Screening crystals that contain rhodium for a target density of states near the Fermi level

Which of 11 crystals that contain rhodium has a density of states near the Fermi level of 0.26 states/eV per atom, within 0.04 states/eV per atom? The density of states near the Fermi level is calculated with PBE in FLEUR MaX-R8.1, one candidate at a time. All structures were relaxed with LDA before these calculations. The candidates and their known mean atomic mass are as follows.

| candidate | structure | mean atomic mass (u) |
|---|---|---|
| RhRu3N | Pm-3m | 84.03 |
| Al3RhN | Pm-3m | 39.57 |
| Ag4HgRh2Si | R3m | 108.25 |
| Cd4HgRh2Si | R3m | 110.52 |
| CoRhRu2 | P2/m | 91.00 |
| PtRh | R-3m | 149.00 |
| Al4Ni2AgRh | P4/mmm | 54.51 |
| Na4HgRh2Si | R3m | 65.81 |
| Li4HgRh2Si | R3m | 57.78 |
| MnRh | CsCl type | 78.92 |
| NiCuRh2 | Cm | 82.01 |

The choice of candidates follows a trend seen in earlier results for crystals that contain rhodium, where a higher mean atomic mass mostly goes with a higher density of states near the Fermi level.

First, CoRhRu2 is calculated. Its density of states near the Fermi level is 1.13 states/eV per atom. Too high. Moving to a lower mean atomic mass, the next candidate is Al3RhN (39.57 u), with a result of 0.27 states/eV per atom. This crystal therefore meets the criterion, and the search stops after two runs.